This section determines the biaxial strain in the (001) plane at which Sr6ZnRu2O12 (C2/m) attains a density of 5.44 g/cm³, within 0.01 g/cm³, using PBE calculations carried out in Quantum ESPRESSO 7.5. Calculations are available at 0, +0.75, +1.5 and +2.25 % and at no other settings.

At +0.75 %, the starting point, the result is 5.49 g/cm³.
So far the result is too high. It is known that stretching a crystal usually lowers its density, and this points the search toward +2.25 %. The value there is 5.40 g/cm³.
A straight line through the last two runs reaches the target at about +1.58 %. The nearest available setting is +1.5 %, which gives 5.44 g/cm³.
That is close enough to the target of 5.44 g/cm³, so no further run is needed.